We look among 9 crystals that contain platinum for one with a density of 9.546 g/cm³, within 0.300 g/cm³. The density is calculated for one candidate at a time, with RPBE in SIESTA. Below, each candidate appears with its known mean atomic mass.

| candidate | structure | mean atomic mass (u) |
|---|---|---|
| Pd4PtRuSi3 | Pm | 89.6 |
| Nb7Pt6 | R-3m | 140.1 |
| Zr2NiPt | P4/mmm | 109.1 |
| FePt | CsCl type | 125.5 |
| PdPtF8 | C2 | 45.3 |
| PdPtSi | Pm | 109.9 |
| LiPtClO6 | P312 | 37.1 |
| Ti3PtSi4 | Pm | 56.4 |
| NiPtRuSi6 | Imm2 | 58.2 |

Among crystals that contain platinum, those with a higher mean atomic mass mostly have a higher density, according to earlier results. The search uses this trend. First, PdPtF8: the density is 5.482 g/cm³. Since the value is too low, we try Pd4PtRuSi3. Its mean atomic mass of 89.6 u is higher. The result is 10.015 g/cm³. Too high, so a crystal with a lower mean atomic mass is tried: NiPtRuSi6, at 58.2 u, which gives 6.343 g/cm³. The search ended without a match. The results so far and the search rule place the wanted mean atomic mass between 58.2 u and 89.6 u. No untried candidate falls in that range. The closest result was that of Pd4PtRuSi3, at 10.015 g/cm³.